## Determination of the pressure that gives Cu (fcc) a prescribed Fermi velocity

Calculations with PBEsol in SIESTA 5.4.2 are used to find the pressure at which the Fermi velocity of Cu (fcc) comes to 11.55 ×10⁵ m/s, allowing a deviation of 0.01 ×10⁵ m/s. Only the settings 0, 4, 8, 12 and 16 GPa are accessible to calculation.

Starting at 0 GPa, one obtains 11.32 ×10⁵ m/s.

The search began at a setting at the edge of the range, where the value proved too low. This leaves settings on a single side, of which 4 GPa comes next. Its result is 11.38 ×10⁵ m/s.

A linear estimate from the last two results places the target near 15.3 GPa. The run is therefore made at 16 GPa, the closest setting available, and yields 11.55 ×10⁵ m/s.

The result is thus close enough to the target, and the search is complete after three runs.